A crystal with a formation energy of 0.429 eV/atom (tolerance 0.090 eV/atom) is sought among 10 crystals that contain tin. Each candidate is calculated in turn, using PBE in Quantum ESPRESSO 7.5.

The volume per atom of each candidate, taken from earlier calculations, is listed below.

| candidate | structure | volume per atom (Å³) |
|---|---|---|
| Si2Sn | I4/mmm | 19.7 |
| Si3Sn2Pb3 | P3m1 | 32.0 |
| Rb2SnCl6 | Fm-3m | 31.6 |
| TiSnO4 | P2_1/c | 10.6 |
| BaSn2PbO6 | P4/mmm | 14.3 |
| ZrGe2SnO6 | Fm-3m | 13.7 |
| Mg2GeSnO4 | Pm | 15.6 |
| GeSn4Te4Se | R3m | 31.1 |
| Ge2SnPb | P-4m2 | 31.8 |
| NiRh2Sn | Heusler | 14.9 |

For crystals that contain tin, a larger volume per atom has mostly been found together with a higher formation energy in earlier results. The next candidate was selected on this basis.

NiRh2Sn is calculated first: -0.234 eV/atom. The value falls short of the target. A larger volume per atom is chosen, that of Si2Sn (19.7 Å³), giving 0.389 eV/atom. With this result the search ends, since this crystal is the one being looked for.